The question here is which of 10 crystals of space group Amm2 has a longitudinal speed of sound of 6.6 km/s, within 0.1 km/s. The longitudinal speed of sound is calculated with PET-OMat-S in UPET 0.3.1, for one candidate at a time.

What is known in advance is the mean atomic mass of each candidate, set out below.

\begin{tabular}{lr}
\hline
candidate & mean atomic mass (u) \\
\hline
AlB3As4 & 44.89 \\
Al2In2SbP3 & 62.29 \\
In8As5P3 & 86.63 \\
Co2Ni2Pd3Pt & 93.70 \\
GaIn3BiAs3 & 105.99 \\
Ni5IrWMo & 95.68 \\
Cu2AgSn & 88.42 \\
RbKBaSr5 & 87.50 \\
AlIn3BiAs3 & 100.65 \\
Al3NiCuPt & 66.38 \\
\hline
\end{tabular}

Earlier results for crystals of space group Amm2 show that those with a higher mean atomic mass mostly have a lower longitudinal speed of sound. This guides the choice among the candidates.

The search starts with In8As5P3, and the result is 4.2 km/s. Being too low, this points towards a lower mean atomic mass. The candidate AlB3As4, with a mean atomic mass of 44.89 u, gives 6.6 km/s. The search is complete with AlB3As4, whose value of 6.6 km/s is close enough to 6.6 km/s.